The question was which of 10 crystals of space group R3m had an effective electron mass of 0.365 mₑ, within 0.010 mₑ. The effective electron mass was calculated with vdW-DF-cx in SIESTA 5.4.2, one candidate at a time. The atomic positions and cells had been relaxed with PBE before the present calculations were made. The table below lists the band gap of the candidates, taken from earlier calculations.

```
candidate    band gap (eV)
MgTiO3               2.323
Mg2Zn2Te3Se          1.415
Al2In2BN5            0.457
ZrHfPb2O6            3.014
AlInP2               1.163
MgSnO3               0.425
Sc2Al2BN5            2.116
Y2Al2BN5             1.234
MgHfO3               1.936
ZnSiN2               0.683
```

In choosing among the candidates, use was made of earlier results for crystals of space group R3m: those with a larger band gap had mostly shown a larger effective electron mass.

The first crystal calculated was Al2In2BN5. Its effective electron mass came out at 0.163 mₑ. The value lay below the target. The next candidate therefore had a larger band gap: AlInP2, with 1.163 eV, which gave 0.373 mₑ. This crystal was therefore the one sought, and the search ended after two runs.